The formation energy of 12 crystals that contain lanthanum is calculated one candidate at a time, with BLYP in SIESTA, until one comes within 0.1000 eV/atom of -3.4995 eV/atom. The candidates and their volumes per atom, taken from earlier calculations, are as follows.

```
candidate,structure,volume per atom (Å³)
La3Ni2,R-3,26.8
La2ZnRh,P4/mmm,26.3
NaLaSn2O6,I-42m,14.1
La2PbO4,Cmcm,19.1
La3Co2,R-3,26.5
Ca2LaNbO6,P4/mmm,16.7
LaTaO4,P2/c,14.6
La2ZnAg,P4/mmm,28.6
NaLaZr2O6,I-42m,14.3
NaLaHf2O6,I-42m,14.0
La2ZnPd,P4/mmm,27.1
La3Pt2,R-3,29.6
```

For crystals that contain lanthanum, a larger volume per atom has in earlier results usually been accompanied by a higher formation energy. The next candidate was selected accordingly. The search begins with La3Pt2, which gives -1.0942 eV/atom. The result lies above the target, so La2PbO4, whose volume per atom is smaller at 19.1 Å³, is calculated next. It yields -2.9229 eV/atom. A straight line through the last two results puts the target at a volume per atom of about 15.8 Å³. Of the remaining candidates, Ca2LaNbO6 comes nearest, with 16.7 Å³, and gives -2.7674 eV/atom. The result for Ca2LaNbO6 moved away from the target, contrary to the rule of thumb, so the volume per atom does not alone determine the outcome. The search continues. To lower the result, a candidate with a smaller volume per atom is selected: NaLaHf2O6 (14.0 Å³), giving -3.4554 eV/atom. This crystal is therefore the one sought.